# Search among crystals of space group P2_1/m that contain platinum for a target formation energy

The aim of this search is a formation energy of −0.750 eV/atom within 0.020 eV/atom among 9 crystals of space group P2_1/m that contain platinum. The formation energy of each candidate was calculated individually with PBE in Quantum ESPRESSO. The table below gives the known mean atomic mass for every candidate.

```
candidate,mean atomic mass (u)
La2AlPt4Si2Ge,121.4
NiPtSiGe,88.6
Pt2SiGe,122.7
CoPtB2,68.9
CoNi2PtSi4,60.5
PdPtSi2,89.4
Zr2NiPt,109.1
Ni3PtGe4,82.7
PtIrSi2,110.9
```

In earlier results for crystals of space group P2_1/m that contain platinum, the ones whose mean atomic mass is higher mostly have a formation energy that is lower. This trend, which I apply only within crystals of space group P2_1/m that contain platinum, guided the choice.

Starting with NiPtSiGe, I obtain −0.496 eV/atom. Since the result exceeds the target, the next candidate has a higher mean atomic mass. I took Zr2NiPt (109.1 u) and obtained −0.762 eV/atom. The search therefore ends here, with this crystal as the one sought.